### Finding a suitable density among crystals that contain platinum

Using HSE06 in the unnamed code, we calculate the density of 12 crystals that contain platinum one at a time until one reaches 19.3 g/cm³, within 0.3 g/cm³.

The known mean atomic mass of each candidate is shown below.

```
candidate           mean atomic mass (u)
TaPt (P4/nmm)                        188
PtRh3 (Cu3Au type)                   126
Pd3Pt (Cu3Au type)                   129
FePt3 (P4/mmm)                       160
PtAs (NiAs type)                     135
AlCuPt2 (I4/mmm)                     120
CoPtSiGe (Pmc2_1)                     89
Pt3Rh (Cu3Au type)                   172
AlInPt6 (P4/mmm)                     164
Au3Pt (Cu3Au type)                   196
BaPtSi3 (I4mm)                        83
PtSb (NiAs type)                     158
```

For crystals that contain platinum, earlier results indicate that the density is mostly higher where the mean atomic mass is higher. This relation helps in choosing which candidate to try. The search starts with FePt3, whose density is found to be 18.2 g/cm³. Since the value is too low, we move to a crystal with a higher mean atomic mass, namely Pt3Rh at 172 u. Its result is 19.4 g/cm³. This crystal is therefore the one being looked for, and the search stops.